This part of the work searches over biaxial strain in the (0001) plane for Zr2Hf2C3N (R-3m) until its strain normal to the plane matches 0.594 % to within 0.100 %, using PBE calculations in CP2K 2026.2. The available settings are -2.4, -1.2, +1.2 and +2.4 %, and nothing in between can be run.

The first run, at -2.4 %, gives 1.252 %.

So far the result is too high. Since a crystal that is stretched in a plane usually gets thinner across it, we moved to -1.2 % next, and that gave 0.619 %.

That result falls inside the tolerance, which completes the search.